# Progress on finding the pressure that gives TiMoN2 (P-6m2) the wanted volume per atom

At what pressure does the volume per atom of TiMoN2 (P-6m2) come to 9.70 Å³, within 0.01 Å³? To answer this, we ran calculations with r2SCAN in VASP 6.6.1 at a sequence of settings. The set of settings we were able to run comprises 0, 3, 6 and 9 GPa and nothing else.

The first run, at 0 GPa, gave 9.88 Å³.

The value obtained so far was too high, and since pressure lowers the volume per atom, the search moved to 6 GPa, which gave 9.70 Å³.

The result matches the target of 9.70 Å³ within the tolerance, and with two runs made the search was finished.